From a set of 14 crystals of space group Cm, a crystal with a band gap of 2.43 eV is sought, with a tolerance of 0.07 eV. The band gap is computed for one candidate at a time using PBE+D3(BJ) in CP2K.

The following table gives the formation energy of each candidate, taken from previous calculations.

```
candidate,formation energy (eV/atom)
In4SbAs2P,-0.1254
Al2Ga3InN6,-0.7663
Al2Ga4Tl6Se9S3,-0.3600
Al4GaInN6,-1.0720
Ga3TeSe2,-0.4884
Al3Ga3SbAs5,-0.3117
Al3In5As4P4,-0.2856
BiSbS3,-0.3660
GaIn5Se6,-0.4730
Al2AsBr,-0.3510
Ga2In4Sb3As3,-0.1039
Zn3CdTe2SeS,-0.5284
AlGa2InSb4,-0.0607
AlIn4Sb3As2,-0.1153
```

Among crystals of space group Cm, a higher formation energy has mostly been found together with a smaller band gap in earlier results, and the search is directed accordingly. The search begins with Al3Ga3SbAs5. Its band gap is calculated to be 0.53 eV. This is too low, so a crystal with a lower formation energy is chosen next: Al4GaInN6, with a formation energy of -1.0720 eV/atom. It gives 2.42 eV. This is the crystal that was sought, and the search concludes here.